Search for the biaxial strain in the (0001) plane at which Al3GaO6 (R-3) reaches a given density

At which biaxial strain in the (0001) plane does the density of Al3GaO6 (R-3) reach 4.323 g/cm³, within 0.010 g/cm³? Calculations with MACE-MPA-0+D3(BJ) in MACE answer this. Runs are possible only at -2, -1, 0, +1 and +2 %.

At +2 %, the first calculation gives 4.201 g/cm³. With the value too low, the search moves toward +1 % because stretching a crystal usually lowers its density. That run gives 4.263 g/cm³. The linear estimate from the last two runs is about 0.0 %. The next run uses the nearest available setting, 0 %, and gives 4.327 g/cm³. The tolerance is met, which completes the search after three runs.